# Finding the share of I replaced by F at which KI (rock salt) reaches a target mean nearest-neighbour distance

We look for the share of I replaced by F at which KI (rock salt) has a mean nearest-neighbour distance of 3.0287 Å. A difference of 0.0400 Å is allowed. The runs use PET-OMAD-S in UPET 0.3.1. Only a fixed set of settings can be used. These are 0, 25, 50, 75 and 100 %.

The first run, at 50 %, gives 3.2459 Å. Too high. With only one point, the direction is unclear. A run at 25 % gives 3.3905 Å. The last step went the wrong way. So we go to the other side, to 75 %. It gives 3.0395 Å. The value matches 3.0287 Å within the tolerance, and no further run is needed.